Which strain along [010] under uniaxial stress gives ZrHfN (Cmmm) a uniaxial stress of −6.5 GPa, within 0.6 GPa, is determined here by calculations with PBEsol in VASP 6.6.1. Runs could be performed at -2, -1, +1 and +2 % and at no other settings.

A first calculation at +1 % gives 3.1 GPa.
The value so far was too high. Since more stretching needs more tensile stress, the next run moved to −2 %, which gave −6.6 GPa.
That result is within the tolerance, and no further runs were needed.